Choice of pressure for a target band gap of HfSn3O8 (P2)

Target: a band gap of 2.373 eV for HfSn3O8 (P2), within 0.030 eV. The pressure is varied, and each run is calculated with PBEsol in VASP. Runs can be made at 0, 3, 6 and 12 GPa and at no other settings.

The run at 12 GPa comes first and gives 2.763 eV. With the value of the first run too high at the extreme setting, the search can proceed in one direction only. It continues with 3 GPa, giving 2.381 eV. This lies within the tolerance, and the search is complete.